# Finding the strain along [110] under uniaxial stress that sets the volume per atom of SiO2 (I-42d)

We look for the strain along [110] under uniaxial stress that brings the volume per atom of SiO2 (I-42d) to 15.211 Å³. A deviation of 0.020 Å³ is allowed. The method is r2SCAN, in the unnamed code. We can run the calculation at 0, +1, +2 and +3 % only.

The first run is at +1 %. It gives 15.059 Å³. So far the value is too low. Since stretching a crystal usually gives it more volume, we move to +2 %. The result is 15.212 Å³. The result is close enough to 15.211 Å³. The search ends after two runs. By interpolation, the exact value of 15.211 Å³ lies at about +1.99 %.